The aim is a lattice parameter a of 4.631 Å for HfC (rock salt), within 0.004 Å. The pressure required is searched for with PBE in Quantum ESPRESSO 7.5. Calculations are available for 0, 4, 8 and 12 GPa only.

A first run at 0 GPa gives 4.654 Å. It is known that pressure usually shortens the lattice parameters. As the current value is too high, 4 GPa is run next and gives 4.629 Å. This is within the tolerance, and the search is ended.